For AlAs (zinc blende), the question was at which strain along [111] under uniaxial stress its minimum optical phonon frequency would equal 339.8 cm⁻¹, to within 0.3 cm⁻¹. Runs with GFN1-xTB in tblite 0.8.0 were made to answer it. Runs could be performed only at -1.5, -0.75, +0.75 and +1.5 %.

The first value obtained, at -0.75 %, was 339.2 cm⁻¹. The value was too low. Since one run alone did not show which way to go, a second run followed at +0.75 %, giving 334.0 cm⁻¹. The last step had gone the wrong way, so the next run was made on the other side, at -1.5 %. It gave 340.6 cm⁻¹. Although the target of 339.8 cm⁻¹ fell between the results for the neighbouring settings -1.5 % and -0.75 %, both missed it by more than the tolerance. The best of them was -0.75 %, which gave 339.2 cm⁻¹. A linear estimate put the target at about -1.07 %.

For reference, the runs were gathered in the following table in chronological order.

| strain (%) | min. optical phonon at Γ (cm⁻¹) |
|---|---|
| -0.75 | 339.2 |
| 0.75 | 334.0 |
| -1.5 | 340.6 |